Finding the biaxial strain in the (100) plane that gives Si2GeN4 (Pm) the volume per atom we want

The question here is simple: which biaxial strain in the (100) plane gives Si2GeN4 (Pm) a volume per atom of 10.59 Å³, to within 0.03 Å³? We answer it step by step with PET-OMAD-S calculations in UPET. Each calculation has to use one of the settings listed here: -3.6, -2.4, -1.2 and 0 %.

Starting at 0 %, we obtain 11.08 Å³. With the value currently too high, we can use the fact that stretching a crystal usually gives it more volume. This points us to -2.4 %, which gives 10.75 Å³. If we draw a straight line through the last two results, it meets the target at roughly -3.6 %. We therefore run at -3.6 %, the closest available setting, and get 10.58 Å³. This lies within the tolerance, so the search is finished after three runs.